### Biaxial strain in the (001) plane and the minimum direct gap of NaLiO (P4/nmm): locating a target value

Exercise: at which biaxial strain in the (001) plane does the minimum direct gap of NaLiO (P4/nmm) reach 3.381 eV, within 0.010 eV? We answer this with calculations using PBEsol in VASP 6.6.1. The allowed settings are -2.4, -1.6, -0.8 and 0 %. We cannot run a calculation at any other setting.

At 0 %, the first calculation gives 3.356 eV. Step 2. The value from the first run is too low. That run used an end setting, so all remaining settings lie on one side of it. We take -1.6 % next. The result is 3.459 eV.

The target falls between the values at -1.6 % and 0 %. The next setting, -0.8 %, lies between them. It gives 3.409 eV. No setting meets the tolerance. The target 3.381 eV falls between the results for -0.8 % and 0 %, which are neighbouring settings. The closer of the two is 0 %. It gives 3.356 eV. A linear estimate puts the target at about -0.38 %.